Which of the crystals of space group P2_1/m has the wanted volume per atom

The task is to find which of 9 crystals of space group P2_1/m has a volume per atom of 8.15 Å³, give or take 0.20 Å³. Each candidate is calculated in turn with PET-OMat-S, using UPET. To guide the choice, the table below gives the mean atomic mass of each candidate, which is known in advance.

| candidate | mean atomic mass (u) |
|---|---|
| NiPtSiGe | 88.62 |
| CoNi3Si2 | 48.53 |
| Si2GeSb4 | 87.98 |
| FeCo | 57.39 |
| TaNbB2 | 73.87 |
| Ni2BC | 35.05 |
| TiNi | 53.28 |
| GeSnC2 | 53.84 |
| Zr3CN2 | 52.28 |

In earlier results for crystals of space group P2_1/m, the mean atomic mass and the volume per atom have mostly risen together, so that a higher mean atomic mass meant a larger volume per atom. The search follows this trend. First in line is TaNbB2, with a result of 11.46 Å³. The last result lies above the target, which calls for a lower mean atomic mass. The candidate FeCo, at 57.39 u, yields 11.39 Å³. To bring the value down toward the target, we take CoNi3Si2, with a lower mean atomic mass of 48.53 u. Its result is 10.88 Å³. Too high, so we move to a lower mean atomic mass. The choice is Ni2BC, whose mean atomic mass is 35.05 u, and its result is 8.16 Å³. The target of 8.15 Å³ has now been reached closely enough, and this crystal ends the search after four runs.